Search over strain along [110] under uniaxial stress for MgAl2O4 (spinel). Goal: band gap = 5.448 eV within 0.009 eV. Runs: optB88-vdW, SIESTA 5.4.2. Before the runs, all structures had been relaxed with r2SCAN. Runs are available only at -1, 0, +1 and +2 %.

The first calculation, at 0 %, gives 5.528 eV. High by more than the tolerance. Second point at -1 %: 5.535 eV. Wrong direction. Next at +2 %, on the other side: 5.361 eV. The results at 0 % and +2 % enclose the target, so +1 % is next. Result: 5.445 eV. That meets the tolerance. No further runs needed. For reference: 5.448 eV exactly at about +0.96 % (interpolated).